This part of the work searches over number of layers for WS2 (P6_3/mmc) until its band gap matches 1.27 eV to within 0.05 eV, using LDA calculations in GPAW 26.7.0. The crystal structures were relaxed beforehand with PBE+D3(BJ). For now, the set of settings we can run is limited to 1, 2, 3 and 5 layers.

Starting from 1 layer, we get 1.90 eV. A value that is too high from the very end of the range narrows things down to one side. Our next run therefore used 2 layers, and it returned 1.29 eV. That is within the tolerance, so the search ends here after two runs.